## Setting the lattice parameter a of Ga5InAs6 (P3m1) by way of the share of Ga replaced by Al

At which share of Ga replaced by Al does the lattice parameter a of Ga5InAs6 (P3m1) reach 4.0747 Å, within 0.0040 Å? Calculations with GFN1-xTB in tblite should answer this. The available settings are 0, 20, 60 and 80 %, and no others.

We start at 80 % and get 3.9878 Å. Too low on the first run, at the edge of the range. Only one direction is left to search. With 60 %, the result is 4.0073 Å. That step went the right way but not far enough, so the next run is further on, at 0 %. It gives 4.0728 Å. That matches 4.0747 Å within the tolerance, so no more runs are needed.

Here are the runs from this text, listed in order.

```
share replaced (%)	a (Å)
80	3.9878
60	4.0073
0	4.0728
```